This section follows a search through 12 crystals of two elements for a minimum direct gap of 2.39 eV, with a tolerance of 0.04 eV, where each candidate was calculated in turn with HSE06+D3(BJ) in VASP. The geometries were taken from an earlier relaxation with r2SCAN+D3(BJ).

Known values of the mean atomic mass for all candidates are collected in the following table.

| candidate | structure | mean atomic mass (u) |
|---|---|---|
| InS | P-6m2 | 73 |
| Sb2S3 | Pnma | 68 |
| SnS2 | P6_3mc | 61 |
| WS2 | R3m | 83 |
| GaSe | P-6m2 | 74 |
| CS2 | Pbcn | 25 |
| InTe | P-6m2 | 121 |
| As2S3 | Pnma | 49 |
| InSe | C2/m | 97 |
| MoSe2 | P6_3/mmc | 85 |
| GaTe | R3m | 99 |
| InS | R3m | 73 |

Earlier results for crystals of two elements show that those with a higher mean atomic mass mostly have a smaller minimum direct gap, and this guided the choice of candidates. The search begins with Sb2S3, which gives a minimum direct gap of 1.98 eV. Since the result lies below the target, the next candidate has a lower mean atomic mass. It is SnS2, at 61 u, and it gives 2.42 eV. The value is close enough to 2.39 eV to identify this crystal as the one sought, after two runs.